Candidates: 10 crystals that contain oxygen. Target: a volume per atom of 14.5 Å³, within 0.2 Å³. Method PW91, code SIESTA, one candidate per run. The table below lists the mean atomic mass already known for each candidate.

<table>
<tr><th>candidate</th><th>mean atomic mass (u)</th></tr>
<tr><td>AlInO3 (C2/m)</td><td>38</td></tr>
<tr><td>Sr2HfSnO6 (I4/m)</td><td>57</td></tr>
<tr><td>BaSrHf2O6 (Imm2)</td><td>68</td></tr>
<tr><td>WMoO6 (P2_1)</td><td>47</td></tr>
<tr><td>Li2NiAuO4 (I-4m2)</td><td>42</td></tr>
<tr><td>MgZn3O4 (Cm)</td><td>36</td></tr>
<tr><td>AlGaO3 (R3c)</td><td>29</td></tr>
<tr><td>Mg3CdO4 (P3m1)</td><td>31</td></tr>
<tr><td>Ba2ScTaO6 (Fm-3m)</td><td>60</td></tr>
<tr><td>YVO4 (I4_1/amd)</td><td>34</td></tr>
</table>

Trend from earlier results, limited to crystals that contain oxygen: higher mean atomic mass, mostly larger volume per atom. Candidates are picked accordingly. Starting with AlInO3 gives a volume per atom of 11.4 Å³. The result falls short of the target. Next is a crystal with a higher mean atomic mass, Ba2ScTaO6 (60 u), which gives 14.2 Å³. To bring the value up, BaSrHf2O6 is taken next, with a higher mean atomic mass of 68 u. It gives 14.5 Å³. It matches the target of 14.5 Å³. Search complete after three runs.